Which of 9 crystals of space group R3 has a minimum direct gap of 2.559 eV, within 0.100 eV? We calculate the minimum direct gap with PBE in FLEUR, one candidate at a time. Before these calculations, the structures had been relaxed with PBEsol.

Each candidate has a known mean atomic mass, as follows:

| candidate | mean atomic mass (u) |
|---|---|
| Al3BiO6 | 38.6 |
| Al3InO6 | 29.2 |
| AlGa2InO6 | 37.7 |
| MgTiSb2S6 | 50.8 |
| YGa2InO6 | 43.9 |
| Li7BiO6 | 25.3 |
| ScGa2InO6 | 39.5 |
| LuScAl2O6 | 37.0 |
| Mg2SiGeO6 | 24.5 |

Earlier results for crystals of space group R3 give a useful rule. A higher mean atomic mass mostly comes with a smaller minimum direct gap. So the mean atomic mass guides the choice. The search begins with ScGa2InO6, which gives 3.056 eV. Above the target. Next candidate: YGa2InO6, with a higher mean atomic mass of 43.9 u. Result: 2.737 eV. Since the result is too high, we choose a crystal with a higher mean atomic mass. This is MgTiSb2S6, at 50.8 u. Its result is 0.842 eV. Result: no match. By the search rule and the data so far, the mean atomic mass should lie between 43.9 u and 50.8 u. The remaining candidates all fall outside this range. Closest result: YGa2InO6, with 2.737 eV.